Tuning the mean nearest-neighbour distance of Ga3Pt5 (Cmmm) by pressure

We look for the pressure that brings the mean nearest-neighbour distance of Ga3Pt5 (Cmmm) to 2.5665 Å, to within 0.0020 Å, calculating with PET-MAD-S 1.6 in UPET. The settings available for the runs were 0, 5, 10 and 15 GPa, and no others.

The search begins at 5 GPa, with a result of 2.5951 Å. The value so far is too high. Since pressure usually brings the atoms closer together, the next setting should lie on the side that corrects this, so we try 10 GPa, which gives 2.5806 Å. A straight line through the last two runs reaches the target at about 14.9 GPa. The nearest available setting is 15 GPa, which gives 2.5673 Å. The result is within the tolerance, so the search is complete after three runs in total.